### Looking through films that contain cadmium for the required band gap

My aim is a crystal among 10 films that contain cadmium with a band gap of 2.10 eV, give or take 0.09 eV. I run LDA calculations in GPAW for one candidate after another.

Before choosing, I collected the mean nearest-neighbour distance of each candidate from earlier calculations, as shown in the following table.

| candidate | crystal structure | film | mean nearest-neighbour distance (Å) |
|---|---|---|---|
| CdS(001) | rock salt | 16.2 Å | 2.63 |
| ZnCdPF(11-20) | P-6m2 | 4.0 Å | 2.24 |
| Mg9CdBi2(111) | – | 8 Å, Bi at the surface | 3.05 |
| CdGeTe2(100) | – | 12 Å, Cd at the surface | 2.85 |
| CdF2(110) | fluorite | 9.4 Å | 2.25 |
| Li3Al5Cd2(110) | – | 11 Å, Cd at the surface | 2.73 |
| Cd2TeSe(11-20) | P3m1 | 4.4 Å | 2.57 |
| Mg9CdHg2(111) | – | 8 Å, Hg at the surface | 3.02 |
| Zn2CdSe3(11-20) | P3m1 | 6.1 Å | 2.40 |
| Cd3TeSe2(10-10) | – | 11 Å, Te at the surface | 2.60 |

I used a trend from earlier results for films that contain cadmium. Those with a larger mean nearest-neighbour distance mostly have a smaller band gap. Starting with Mg9CdBi2(111), I get 0.00 eV for the band gap. Since the result is too low, I moved to Cd2TeSe(11-20), whose mean nearest-neighbour distance is smaller at 2.57 Å. The result is 2.13 eV. This is the crystal I was looking for, so the search ends after two runs.